Among 15 crystals that contain aluminium, one with a transverse speed of sound of 4.4 km/s, within 0.1 km/s, is sought. Each candidate gets a separate MACE-MPA-0 calculation in MACE 0.3.16.

Each candidate's mean atomic mass is known in advance and listed below.

| candidate | mean atomic mass (u) |
|---|---|
| Ti3Al2Cu2 (I4mm) | 46.4 |
| AlCuHg2Se4 (I-4) | 100.9 |
| AlIn3N4 (R-3m) | 53.4 |
| VMn2Al (P4_2/mmc) | 47.0 |
| AlGaAg2O4 (P-6m2) | 47.1 |
| Al6NiAg3 (P-3m1) | 54.4 |
| Al2Cd3SnO8 (Cm) | 45.6 |
| AlGaIn2N4 (P-42m) | 47.8 |
| AlInSe3 (R3c) | 75.7 |
| Sc3AlGa4O12 (P1) | 31.6 |
| Al4NiPt (I422) | 60.3 |
| Be2Al3GaO8 (Pm) | 21.2 |
| Al2In6Sb5As3 (C2) | 98.5 |
| Sc2AlN3 (Cm) | 26.5 |
| Zn2AlAgTe4 (I-42m) | 97.0 |

Within crystals that contain aluminium, earlier results indicate that the transverse speed of sound is mostly lower where the mean atomic mass is higher. This guides which candidate comes next. The first candidate is Ti3Al2Cu2, with a transverse speed of sound of 3.4 km/s. The value falls short of the target, which points to a lower mean atomic mass. Be2Al3GaO8, with 21.2 u, gives 4.4 km/s. The search ends here. This crystal meets the target of 4.4 km/s.